Here the search runs over 12 crystals that contain copper: the aim is a density of 8.418 g/cm³, within 0.200 g/cm³, and each candidate is calculated on its own with PBE in the unnamed plane-wave code.

Each candidate comes with a known mean atomic mass, listed here:

<table>
<tr><th>candidate</th><th>structure</th><th>mean atomic mass (u)</th></tr>
<tr><td>CuSn3</td><td>Fm-3m</td><td>104.92</td></tr>
<tr><td>NaCuH4</td><td>P4/mmm</td><td>15.09</td></tr>
<tr><td>Cu3N</td><td>Pm-3m</td><td>51.16</td></tr>
<tr><td>Zn3CuS4</td><td>P-43m</td><td>48.49</td></tr>
<tr><td>ZnCuH3</td><td>cubic perovskite</td><td>26.39</td></tr>
<tr><td>Cu6Ru</td><td>Fm-3m</td><td>68.91</td></tr>
<tr><td>CuSi3</td><td>I4/mmm</td><td>36.95</td></tr>
<tr><td>Al2Cu</td><td>antifluorite</td><td>39.17</td></tr>
<tr><td>In2CuO4</td><td>I4/mmm</td><td>51.03</td></tr>
<tr><td>CuH8</td><td>P4/mmm</td><td>7.96</td></tr>
<tr><td>Cu2Mo</td><td>F-43m</td><td>74.35</td></tr>
<tr><td>Cu2Pt</td><td>cubic Laves</td><td>107.39</td></tr>
</table>

Among crystals that contain copper, a higher mean atomic mass has usually gone hand in hand with a higher density. That pattern steers the search.

1. We start with CuSi3, which gives 4.405 g/cm³.
2. To bring the value up, the next choice has a higher mean atomic mass: Cu2Mo, at 74.35 u, giving 8.297 g/cm³.

This is the crystal being sought, so the search ends here.